The mean nearest-neighbour distance of crystals of three elements: locating a target value

This example searches among 12 crystals of three elements. The goal is a mean nearest-neighbour distance of 2.055 Å, within 0.040 Å. Each run calculates one candidate with r2SCAN in the unnamed code.

The mean atomic mass of each candidate is already known. It is listed below.

| candidate | mean atomic mass (u) |
|---|---|
| Pd2SnBi (P-6m2) | 135.1 |
| ZnBeTe2 (I-42d) | 82.4 |
| Ge2Sn3C (P3m1) | 85.6 |
| Lu3Sc5Te (P-62m) | 97.5 |
| TaSiGe (P4/nmm) | 93.9 |
| GaNi2As (Pmn2_1) | 65.5 |
| Rh3Sn2S2 (R-3m) | 87.2 |
| GaIn3N4 (R3m) | 58.8 |
| GeSiC2 (P3m1) | 31.2 |
| HfTaN2 (P-6m2) | 96.9 |
| CdPb3Te4 (Pm-3m) | 155.6 |
| ZnPtSn8 (C222) | 121.0 |

Among crystals of three elements, a higher mean atomic mass mostly goes with a larger mean nearest-neighbour distance. This is known from earlier results, and it guides our choice.

1. Start with ZnPtSn8. Its mean nearest-neighbour distance is 2.817 Å.
2. The value exceeds the target. Next is GaIn3N4, with a lower mean atomic mass, namely 58.8 u. The calculation gives 2.076 Å.

This crystal meets the target of 2.055 Å. We stop after two runs.